The aim here is a density of 13.13 g/cm³ for Ta4NbC5 (I4/mmm), accurate to 0.02 g/cm³, and the setting to vary is the pressure. All runs use PBE in CP2K. The calculations are limited to a fixed set of settings, namely 0, 2, 4 and 8 GPa, and no values in between are available.

Starting at 0 GPa, we find 13.06 g/cm³. The value so far is too low. Since pressure raises the density, the next setting should lie on the side this indicates, and so we take 2 GPa, which gives 13.14 g/cm³. The result is close enough to the target of 13.13 g/cm³, and no further runs are needed.